## Looking through crystals that contain selenium for a given band gap

Among 11 crystals that contain selenium, which one has a band gap of 1.94 eV to within 0.10 eV? We calculate the band gap with HSE06@PBE in GPAW, taking one candidate at a time. The geometries entering these calculations come from an earlier relaxation with PBEsol. The mean atomic mass of each candidate is already known and is listed in the table below.

| candidate | mean atomic mass (u) |
|---|---|
| MgCd2HgSe4 (Cm) | 95.7 |
| Te2Se7 (P1) | 89.8 |
| MgBeSe2 (R-3m) | 47.8 |
| BeCdTeSe (Pmm2) | 82.0 |
| ZnCd3SeS3 (Cm) | 72.2 |
| ZrHfSe4 (Pmmn) | 97.6 |
| NaAgB2Se4 (I422) | 58.5 |
| Zn5PbSe4S2 (Cm) | 76.2 |
| CaSeO4 (F-43m) | 30.5 |
| Ge6Te3Se2S (C2/m) | 84.0 |
| Li2SeO4 (Cmcm) | 22.4 |

Among crystals that contain selenium, a higher mean atomic mass mostly goes with a smaller band gap, as earlier results show. This tells us which candidates to try first.

We begin with BeCdTeSe, whose band gap comes out at 1.80 eV.

Since the value is too low, we choose Zn5PbSe4S2, which has a lower mean atomic mass of 76.2 u. The calculation yields 1.66 eV.

For Zn5PbSe4S2 the value has moved the wrong way, although the mean atomic mass suggested otherwise. This is a reminder that the mean atomic mass is only a rough guide, and the search continues. We are below the target, so a crystal with a lower mean atomic mass comes next. For ZnCd3SeS3, with 72.2 u, the value is 1.98 eV.

Since the result falls within the tolerance, the search ends with this crystal.